Strain normal to the plane of AlBN2 (P3m1) as a function of biaxial strain in the (0001) plane

The question considered here is at which biaxial strain in the (0001) plane the strain normal to the plane of AlBN2 (P3m1) reaches −0.744 %, to within 0.080 %. It is answered by calculations with r2SCAN in the unnamed plane-wave code. Calculations can be performed only at the following settings: -3, -1.5, +1.5 and +3 %.

The search begins at −3 %, where the value obtained is 0.756 %.

The next run uses +1.5 % and gives −0.382 %. This setting was chosen because the value so far was too high, and a crystal that is stretched in a plane usually gets thinner across it.

A linear estimate from the last two results places the target near +2.9 %. The run is therefore made at +3 %, the closest setting available, and yields −0.762 %.

The deviation from the target is within the tolerance, and the search ends here.